A search among crystals of four elements for a chosen maximum zone-centre phonon frequency without LO shift

The task is to identify, from 11 crystals of four elements, a crystal whose maximum zone-centre phonon frequency without LO shift equals 232.7 cm⁻¹ within 20.0 cm⁻¹. I proceed candidate by candidate, calculating the maximum zone-centre phonon frequency without LO shift with PET-OMAD-S in UPET. The following table summarises the volume per atom of each candidate, taken from calculations carried out earlier.

```
candidate   structure  volume per atom (Å³)
Ta2VCN2            Pm                10.697
HgPbSeS          P3m1                31.665
Ti2TaNbRu4     P4/mmm                14.849
Y2ScAlN4         P2/m                12.053
Li2AlGa2As       P3m1                17.600
YAlIn2N4         P2/m                12.044
ScRh6C2S2          Pm                13.098
Sr2LiCBr       P4/mmm                23.946
MgTaOs2C4        P4mm                11.584
Zn3Hg2TeS4        R3m                22.958
Ga2In3SbN6       P3m1                14.503
```

Among crystals of four elements, a larger volume per atom has mostly gone together with a lower maximum zone-centre phonon frequency without LO shift in earlier results, and I let this guide my choice.

1. The search starts with Ti2TaNbRu4. Its maximum zone-centre phonon frequency without LO shift is 291.8 cm⁻¹.
2. As the value is too high, I went on to Li2AlGa2As, whose volume per atom of 17.600 Å³ is larger. The calculation gives 341.9 cm⁻¹.
3. Against the tendency I had assumed, Li2AlGa2As moves the value away from the target. This shows that the volume per atom does not determine everything. The search continues. As the value is too high, I went on to Zn3Hg2TeS4, whose volume per atom of 22.958 Å³ is larger. The calculation gives 329.1 cm⁻¹.
4. Too high. The next choice is therefore Sr2LiCBr, with a larger volume per atom of 23.946 Å³. Its result is 556.8 cm⁻¹.
5. With Sr2LiCBr the value went the wrong way, against the expected tendency. Clearly the volume per atom does not settle the matter alone, and the search goes on. Since the value exceeds the target, the next candidate should have a larger volume per atom. I chose HgPbSeS (31.665 Å³) and obtained 239.7 cm⁻¹.

That matches the target of 232.7 cm⁻¹, and the search among the crystals is complete.